### Finding the strain along [100] under uniaxial stress that gives MoSi2 (I4/mmm) a target volume per atom

At which strain along [100] under uniaxial stress does the volume per atom of MoSi2 (I4/mmm) come to 13.529 Å³, within 0.010 Å³? To answer this, r2SCAN calculations are run in the unnamed code at several settings. The set of settings for which runs can be carried out is fixed to 0, +0.75, +1.5 and +2.25 %.

A first run is made at 0 %. It gives 13.360 Å³. The current result is too low. Since stretching a crystal usually gives it more volume, the next setting is chosen on the side that corrects this, which is +1.5 %. It gives 13.488 Å³. A linear estimate from the last two results places the target near +1.98 %. The next run is therefore at +2.25 %, the closest setting available, and it gives 13.552 Å³. The search ends without a setting inside the tolerance. Between +1.5 % and +2.25 %, two adjacent settings, the result passes through 13.529 Å³, yet neither run is close enough. The nearer one is +2.25 %, giving 13.552 Å³, and a linear estimate puts the target at roughly +1.98 %.